## Share of Zn replaced by Mg as a means to set the band gap of Zn6TeSe3S2 (Pm)

We determine, with LDA in CP2K, the share of Zn replaced by Mg at which Zn6TeSe3S2 (Pm) attains a band gap of 1.29 eV to within 0.04 eV. Before these calculations, each structure was relaxed with r2SCAN. The accessible settings are restricted to 0, 16.7, 50, 83.3 and 100 %.

The first run, at 0 %, gives 0.61 eV. Since the first run used an end setting and fell short, the remaining candidates lie on one side only. The next run, at 50 %, gives 0.95 eV. Moving further in the same direction, to 83.3 %, yields 1.27 eV. This meets the target of 1.29 eV within tolerance, ending the search after three runs.